For SiO2 (rutile), a density of 4.057 g/cm³ is wanted, with a tolerance of 0.010 g/cm³. The biaxial strain in the (110) plane is changed from run to run, and the density is calculated each time with PET-OMat-S in UPET 0.3.1. The choice of settings is limited, since a run can be set up only at 0, +1, +2 and +3 %.

A value of 4.132 g/cm³ is found in the first run, which is made at 0 %. So far the result is too high. It is known that stretching a crystal usually lowers its density. Accordingly, +1 % is tried next, and 4.061 g/cm³ is obtained. The result is close enough to the target, 4.057 g/cm³, and no further runs are needed. In total, two runs were made.